At what biaxial strain in the (0001) plane does the mean nearest-neighbour distance of GeBi2Sb2Te7 (P3m1) reach 3.066 Å, to within 0.001 Å? We answer this with calculations using rev-vdW-DF2 in VASP 6.6.1. The runs are restricted to 0, +0.5, +1 and +1.5 %, and no other settings can be used.

The first calculation is made at +1.5 % and gives 3.071 Å.

Our value is too high. It is known that stretching a crystal usually moves its atoms apart, so the search continues with +1 %. This gives 3.066 Å.

That is within the tolerance, so +1 % is the answer, with a value of 3.066 Å.